# Selecting among films that contain chromium by net spin moment per atom

Among 11 films that contain chromium, one is to be found whose net spin moment per atom equals 2.0 μB within a tolerance of 0.1 μB. The candidates are calculated one after another, with PBE in Quantum ESPRESSO.

For each candidate, the mean nearest-neighbour distance has been calculated previously. These values are collected in the table.

| candidate | crystal structure | film | mean nearest-neighbour distance (Å) |
|---|---|---|---|
| CrAu4(110) | I4/m | 4.6 Å | 2.7587 |
| CrTe(001) | rock salt | 17.2 Å | 2.8251 |
| ZrCrRu2(110) | P4/mmm | 4.5 Å | 2.5299 |
| CrSb(11-20) | NiAs type | 8.0 Å | 2.6976 |
| Mn3CrB4(001) | – | 8 Å, Cr at the surface | 1.9354 |
| Cr5Co2(001) | – | 10 Å, Co at the surface | 2.4191 |
| VCrO4(110) | Cmcm | 9.3 Å | 1.7385 |
| CrAgS2(11-20) | R3m | 7.1 Å | 2.3421 |
| CrCoIrPb(110) | F-43m | 4.5 Å | 2.3802 |
| NbCrO4(110) | I4_1md | 7.0 Å | 1.9057 |
| NaCrSeS(11-20) | R3m | 5.5 Å | 2.4864 |

Earlier results for films that contain chromium show a tendency for a larger mean nearest-neighbour distance to go with a larger net spin moment per atom, and this tendency guides the search.

The search is begun with VCrO4(110), for which 0.5 μB is obtained. Since the result falls short of the target, the next candidate should have a larger mean nearest-neighbour distance. CrAu4(110) is chosen (2.7587 Å), and 0.8 μB is obtained. The value lies below the target. A candidate with a larger mean nearest-neighbour distance is therefore needed, and CrTe(001), with 2.8251 Å, is calculated, giving 2.0 μB. This crystal is therefore the one sought, and the search is ended.